The aim here is to find which of 8 crystals that contain hafnium has a band gap of 1.67 eV within 0.09 eV, calculating the band gap with PBE in VASP for one candidate at a time.

The following table gathers the mean nearest-neighbour distance of the candidates, taken from earlier calculations.

| candidate | mean nearest-neighbour distance (Å) |
|---|---|
| HfTiO4 (Pmmn) | 1.9809 |
| Hf6AlC7 (R-3m) | 2.2931 |
| HfTa3W2N6 (Pmm2) | 2.1976 |
| HfTa2V4N7 (C2/m) | 2.0523 |
| ZrHfTi2O8 (Imm2) | 1.9832 |
| HfSi5N8 (R-3m) | 1.8523 |
| ZrHf2Ti4NbSi8 (Pmm2) | 2.6420 |
| ZrHfSi2O8 (Cmmm) | 1.8644 |

Earlier results for crystals that contain hafnium show that those with a larger mean nearest-neighbour distance mostly have a smaller band gap, and this guided the choice of candidates. The first candidate is HfSi5N8, whose band gap comes out as 1.89 eV. To bring the value down, the search moves to a larger mean nearest-neighbour distance and takes ZrHfSi2O8 (1.8644 Å), which gives 1.61 eV. After two runs, ZrHfSi2O8 is found to meet the target of 1.67 eV, with 1.61 eV.